Finding the share of Pb replaced by Ba that gives PbF2 (fluorite) a chosen Grüneisen parameter

This section asks what share of Pb replaced by Ba brings the Grüneisen parameter of PbF2 (fluorite) to 2.00. A tolerance of 0.04 applies, and the calculations use PBEsol in VASP. Calculations are available only at 0, 50, 75 and 100 %.

The search begins at 50 %, which yields 2.52. Since the value is too high and one run gives no trend, a further run follows at 75 %. It gives 2.00. With this value the target is reached within the tolerance. The search is complete.